To find the biaxial strain in the (0001) plane at which Si9SnC2 (P3) has a mean nearest-neighbour distance of 2.0385 Å (within 0.0020 Å), I did a series of PBE runs with GPAW 26.7.0. Bear in mind that the only settings available for runs are -2, -1, 0, +1 and +2 %.

A first calculation at 0 % came out at 2.0195 Å. Because stretching a crystal usually moves its atoms apart, a value that is too low tells you which side of the range to search. I therefore went to +2 % and got 2.0386 Å. That falls within the tolerance, so no further runs were needed.